Find, with r2SCAN in VASP, the biaxial strain in the (0001) plane that gives ZrS2 (R-3m) a band gap of 1.22 eV within 0.01 eV. The geometries come from an earlier relaxation with r2SCAN+D3(BJ). The calculations can be run at -1, -0.5, 0, +0.5 and +1 % and at no other setting.

Start at 0 %, which gives 1.24 eV. Too high, so a probe at -1 % follows and gives 1.20 eV. A linear estimate puts the target at about -0.50 %, so -0.5 % is next and gives 1.22 eV. This is within the tolerance of the target, so the search ends.